# Finding the biaxial strain in the (001) plane that gives Si2GeN4 (Cc) a chosen volume per atom

The aim here is to find the biaxial strain in the (001) plane that gives Si2GeN4 (Cc) a volume per atom of 9.949 Å³ within 0.020 Å³. All calculations were done with MACE-MPA-0 in MACE. Only -3, -2, -1 and 0 % can be used as settings.

At 0 %, the first calculation yields 10.382 Å³.
At this point the result was too high. It is known that stretching a crystal usually gives it more volume, so the next run used -1 % and gave 10.236 Å³.
A linear estimate from the last two points gives about -3.0 %, so I chose the nearest available setting, -3 %. This yields 9.945 Å³.
The value is within the tolerance, so the search was complete after three runs.